The question here is at which pressure the maximum atomic spin moment of ZrVSe2S2 (P-3m1) reaches 0.659 μB, within 0.010 μB. It is answered with LDA calculations in Quantum ESPRESSO 7.5. Structural relaxation was done separately, with rev-vdW-DF2, prior to the calculations reported here. For this question the available runs cover 0, 1, 2 and 3 GPa only.

The opening run is made at 0 GPa and comes out at 0.873 μB. Too high at the extreme setting, so the next run moves inward. At 2 GPa the result is 0.730 μB. A linear estimate from the last two results puts the target near 3.0 GPa, so the next run is at 3 GPa, the closest setting available, and gives 0.655 μB. This meets the target: at 3 GPa the value is 0.655 μB, found after three runs.